The task is to find out at which biaxial strain in the (001) plane the mean nearest-neighbour distance of MnCoNi3Pt3 (P-4m2) equals 2.5039 Å, within 0.0020 Å, using calculations with LDA in the unnamed code. For this question, the runs are limited to -2.25, -1.5, -0.75 and 0 %. Other settings cannot be computed here.

The first run, at 0 %, gives 2.5415 Å. Our result is too high, so we need to move the setting. We know that stretching a crystal usually moves its atoms apart. That points us to −1.5 %, which gives 2.5219 Å.

With a straight line through the two latest results, we expect the target near −2.88 %. The nearest setting we have is −2.25 %, and there we get 2.5027 Å. This falls within the tolerance, so the search is finished.